So here's the problem: of 10 crystals that contain zinc, which one has a density of states near the Fermi level of 0.428 states/eV per atom, to within 0.020 states/eV per atom? We'll compute the density of states near the Fermi level one candidate at a time, with r2SCAN+rVV10 in the unnamed code.

Each candidate's mean nearest-neighbour distance is already known from earlier calculations, and the table shows them.

```
candidate,structure,mean nearest-neighbour distance (Å)
ZnBi2,I4/mmm,3.0140
ZnGeSe2,P4mm,2.5434
ZnSiN2,P-6m2,1.8011
ZnPdRuPb,P4mm,2.7068
ZnSiSb2,R3m,2.5747
ZnCuO2,P4mm,1.9450
ZnPd5Se,P4/mmm,2.5875
ZnSiP2,P3m1,2.2457
ThZn2,P6/mmm,2.7902
Ti2ZnSn,Pmmm,2.7725
```

Earlier results for crystals that contain zinc show that those with a larger mean nearest-neighbour distance mostly have a higher density of states near the Fermi level. That gives us a way to choose the next candidate.

The first candidate is ZnSiP2, which gives 0.168 states/eV per atom.

We're under the target, so the next candidate should have a larger mean nearest-neighbour distance. ZnSiSb2 has 2.5747 Å, and it comes out at 0.171 states/eV per atom.

Too low. We go to a larger mean nearest-neighbour distance and take ZnBi2, whose mean nearest-neighbour distance is 3.0140 Å. That gives 0.434 states/eV per atom.

That meets the target of 0.428 states/eV per atom within the tolerance, so this crystal is the answer. The search took three runs.